This section determines the thickness of a film with (100) faces at which the mean nearest-neighbour distance of TaNbP2 (Imm2) reaches 2.4651 Å, within 0.0010 Å. The answer is obtained from PET-OMat-S calculations in UPET. The available runs are restricted to the settings 5, 6.7, 8.3 and 10 Å.

The first run, at 6.7 Å, gives 2.4735 Å. The result lies above the target. To establish the direction, a second calculation is carried out at 8.3 Å, which yields 2.4842 Å.

The direction of the last step was wrong. A run at 5 Å, on the other side, gives 2.4650 Å. With this result the target of 2.4651 Å is met within the tolerance, and the search ends.